## Target electron affinity within sheets that contain selenium

Target: an electron affinity of 3.73 eV, within 0.07 eV, among 15 sheets that contain selenium. Calculations run one candidate at a time, with PBE in GPAW. Relaxation was done separately, with PBE+D3(BJ), ahead of these calculations.

Earlier calculations give the band gap of every candidate:

| candidate | form | band gap (eV) |
|---|---|---|
| ZrHf3Se4S4 | single layer | 0.6 |
| Hf3TiSe7S | single layer | 0.4 |
| ZrSeS | parallel, Se over Se | 0.4 |
| Sc2CdSe4 | parallel, Se over a deeper Se | 1.3 |
| Sb2Se3 | 2 layers | 0.8 |
| W2Se3S | 2 layers | 1.2 |
| SnSe2 | 4 layers | 0.6 |
| HfTiSe2S2 | single layer | 0.0 |
| MoSe2 | single layer | 1.5 |
| WSe2 | 2 layers | 1.3 |
| WMoSe2S2 | single layer | 1.5 |
| Ga3InSe2S2 | 2 layers | 1.6 |
| HfSe2 | 5 layers | 0.3 |
| InSe | 2 layers | 1.1 |
| ZrSe2 | single layer | 0.7 |

The choice follows earlier results for sheets that contain selenium: those with a larger band gap mostly have a smaller electron affinity. The first candidate is SnSe2. Its electron affinity comes out as 5.06 eV. The value lies above the target. A larger band gap is called for, and MoSe2, at 1.5 eV, gives 3.75 eV. Close enough to 3.73 eV, so this crystal is the one looked for.